Using PBEsol in Quantum ESPRESSO, I calculated the effective hole mass for one candidate at a time, to find which of 15 crystals that contain scandium reaches 2.02 mₑ within 0.08 mₑ. The following table gives the band gap of the candidates, taken from earlier calculations.

| candidate | structure | band gap (eV) |
|---|---|---|
| ScAl2B5N8 | Cm | 2.2 |
| ScN | P6_3/mmc | 0.3 |
| YScTaNbO8 | P2 | 3.7 |
| ScAlGaBiO6 | R3 | 2.9 |
| Sc5Al3N8 | P-6m2 | 1.2 |
| YScNb2O8 | P2 | 3.4 |
| YSc3InN5 | Cm | 0.7 |
| Sc3GaInN5 | Cm | 1.0 |
| ScGaSi2O7 | C2 | 4.2 |
| Sc2AlN3 | I-4m2 | 2.0 |
| YScGaN3 | Cmmm | 0.4 |
| CaSc2ZrO6 | P2_1/c | 3.2 |
| ScAlN2 | P2/m | 0.6 |
| ScBN2 | P-4m2 | 0.5 |
| Sc5AlN6 | P31m | 0.6 |

For crystals that contain scandium, earlier results indicate that the effective hole mass is mostly larger where the band gap is larger. The choice of candidates followed this.

The first calculation, for ScBN2, gave 1.29 mₑ.

Since this falls short of the target, I turned to a crystal with a larger band gap, namely Sc5Al3N8 (1.2 eV), and obtained 0.39 mₑ.

Contrary to the rule of thumb, Sc5Al3N8 moved the result away from the target. The band gap clearly does not decide the matter alone, and the search went on. To bring the value up, the next crystal needed a larger band gap. I took CaSc2ZrO6, with 3.2 eV, and the result was 1.15 mₑ.

The result being too low, the next candidate was YScTaNbO8, which has a larger band gap (3.7 eV). It gave 1.98 mₑ.

This is the crystal sought. The search took four runs in total.